### Locating a crystal with a given minimum direct gap among crystals that contain magnesium

Among 15 crystals that contain magnesium, we look for one with a minimum direct gap of 2.37 eV, within 0.10 eV. Each candidate is calculated in turn, using PBE in GPAW 26.7.0.

For reference, the table below lists the volume per atom of every candidate, taken from earlier calculations.

```
candidate    structure  volume per atom (Å³)
SrMgTi2O6         I4mm                13.464
MgZnAl4Se8       F-43m                22.316
Mg6Te2SeS3        P31m                27.076
MgH2            rutile                10.173
MgHgTeSe          Pmm2                32.000
Mg2Cd2Te3Se       Amm2                33.275
MgHfO3            P4mm                14.084
MgSnO3             R32                11.620
BaMgTe4         P2_1/c                36.339
MgCdS2             R3m                24.468
MgZnTe2         Pmn2_1                31.808
Ca2MgZn3O6          R3                13.947
Mg2AsI             R3m                33.070
MgGeO3             R-3                10.104
Mg4PCl5          P-62m                25.046
```

We choose with a rule drawn from earlier results for crystals that contain magnesium: a larger volume per atom mostly means a smaller minimum direct gap.

We start with MgHgTeSe, whose minimum direct gap comes out as 0.45 eV. The result lies below the target. We therefore move to MgHfO3, with a smaller volume per atom of 14.084 Å³, and obtain 2.42 eV. So this crystal is the answer, matching 2.37 eV closely enough.